**Which of the crystals of space group I4/mmm has the wanted density**

The aim is to find, among 11 crystals of space group I4/mmm, one whose density comes to 1.40 g/cm³, within 0.20 g/cm³. I ran PBE in VASP 6.6.1 for one candidate at a time. The mean atomic mass of each candidate was already known. I list it below.

```
candidate  mean atomic mass (u)
GeSb2Te4                    118
TaBr5                        97
Nb3Si2O                      58
Rb3Ba                        98
Hf4N                        146
Sr3Rh                        91
K2Be                         29
HgSb2                       148
ZnBr3                        76
LaLu2N3                      88
Ca5O                         36
```

In my earlier results for crystals of space group I4/mmm, those with a higher mean atomic mass mostly also have a higher density. I used this to guide the choice, but only within crystals of space group I4/mmm. I started with K2Be, whose density came out as 1.08 g/cm³. Too low. I picked Ca5O next, with a higher mean atomic mass of 36 u, and obtained 1.52 g/cm³. That matches the target of 1.40 g/cm³ within the tolerance, which makes this crystal the one sought. The search took two runs.